Finding the biaxial strain in the (110) plane that gives SiGeO4 (I-4) a chosen volume per atom

Our goal: tune the biaxial strain in the (110) plane until the volume per atom of SiGeO4 (I-4) comes to 15.409 Å³, to within 0.060 Å³. Each run is a PET-OMat-S calculation done in UPET. The settings we can run are -2.4, -1.2, 0, +1.2 and +2.4 %, and those are the only ones available to us.

Starting at 0 %, we get 15.953 Å³. Here the physics tells us where to go: stretching a crystal usually gives it more volume. Our value is too high, so we step to −1.2 % and get 15.665 Å³. If we draw a straight line through the last two points, it hits the target near −2.3 %. So we run at −2.4 %, the closest available setting, and get 15.374 Å³. That falls within the tolerance, so we are done.